For ZrAl3 (I4/mmm), which share of Zr replaced by Hf brings the lattice parameter c to 17.2971 Å? We accept a result within 0.0050 Å. Calculations are done with SevenNet-0, using SevenNet 0.13.0. The available settings are 0, 25, 50, 75 and 100 %. No other values can be run.

The first run is at 50 %. It gives 17.3084 Å. Too high. With one point the direction is unclear. A second run at 25 % gives 17.3392 Å. That moved away from the target. We turn around and try 75 %. The result is 17.2833 Å. We stop here with no setting found. The results for 50 % and 75 % lie on either side of 17.2971 Å, and no setting lies between them. Both miss the tolerance. The closest result is 17.3084 Å, from 50 %. The target would be reached at about 61 % on a straight line.